**Ni2AuIr (Pmmm): setting the density by means of the pressure**

Which pressure brings the density of Ni2AuIr (Pmmm) to 15.56 g/cm³, within 0.02 g/cm³, was established by successive PBE calculations with VASP 6.6.1. Only the settings 0, 1.5, 3 and 4.5 GPa can be examined, as the runs are restricted to these values.

A first run at 0 GPa produces 15.45 g/cm³. It is known that pressure raises the density. As the result so far was too low, the search continued with 1.5 GPa, yielding 15.56 g/cm³. With 15.56 g/cm³ at 1.5 GPa, the value agrees with the target of 15.56 g/cm³, which completes the search.